The question is at which biaxial strain in the (0001) plane the volume per atom of TiWSe3S (P3m1) reaches 19.09 Å³, within 0.09 Å³. I answered it with calculations using PBE+D3(BJ) in VASP. Keep in mind that calculations could only be done for -4.5, -3, -1.5 and 0 %.

A first run at 0 % yields 19.72 Å³. Here the physics helps: stretching a crystal usually gives it more volume. With the current value too high, the search moves to -3 %, giving 18.83 Å³. From a linear estimate through the last two runs, the target should be near -2.1 %. The closest available setting, -1.5 %, gives 19.26 Å³. In the end no available setting works. The target, 19.09 Å³, lies between the results of the neighbouring settings -3 % and -1.5 %, and both fall outside the tolerance. -1.5 % is closest, at 19.26 Å³, and a straight-line estimate between the two puts the target near -2.1 %.